Which biaxial strain in its plane gives HfPtSe3S (single layer) a film height of 3.16 Å, within 0.01 Å? Runs with PBEsol in GPAW settle the question. Calculations are available only at the following settings: 0, +1, +2 and +3 %.

The first run, at 0 %, gives 3.29 Å. Because the first setting lay at the limit of the range and the value came out too high, only one side is left to search. The run at +1 % gives 3.25 Å.

A linear estimate from the last two runs points to about +3.2 %. The closest setting available is +3 %, which gives 3.17 Å. The target of 3.16 Å is thus met within the tolerance, and the search stops here.